The question was which of these 11 films with (100) faces reaches an ionisation energy of 5.43 eV, give or take 0.10 eV. I worked through them one by one with PBE in Quantum ESPRESSO.

From earlier calculations, the band gap of each candidate is already known:

| candidate | crystal structure | film | band gap (eV) |
|---|---|---|---|
| Sr2ZrTiO6(100) | I4/m | 8.5 Å | 2.88 |
| AlGaO3(100) | C2/m | 17.7 Å | 3.03 |
| MgSiO3(100) | C2/m | 20.8 Å | 3.23 |
| SrI2(100) | Pnma | 18.9 Å | 3.84 |
| Al6Ga4Sb5As5(100) | – | 8 Å, Sb at the surface | 0.60 |
| LiMnAsO4(100) | I-4 | 10.0 Å | 1.65 |
| Sc5AlN6(100) | C2/m | 6.7 Å | 0.49 |
| MgSnO2(100) | P4/nmm | 6.2 Å | 1.94 |
| Ga3In2P5(100) | Imm2 | 6.0 Å | 0.70 |
| Cs2S3(100) | Cmc2_1 | 15.7 Å | 1.42 |
| TaVO5(100) | Pmn2_1 | 3.8 Å | 2.23 |

Among films with (100) faces, a larger band gap has mostly gone with a higher ionisation energy in earlier results. I let that steer which candidate to try.

For TaVO5(100), my first calculation, I got 6.95 eV. Too high. Next I took Ga3In2P5(100), whose band gap is smaller (0.70 eV), and got 5.37 eV. So this one fits, and I did not need to look further.